Problem: for CdCu4HgSn2Te8 (Amm2), which pressure brings the lattice parameter b to 8.636 Å within 0.020 Å? Each trial is an r2SCAN calculation in VASP 6.6.1. Only the settings 0, 2, 4 and 8 GPa can be used for runs.

We begin at 2 GPa and obtain 8.729 Å. Because pressure usually shortens the lattice parameters, a result that is too high calls for 4 GPa next. It gives 8.643 Å. Close enough to 8.636 Å, within the tolerance. Done.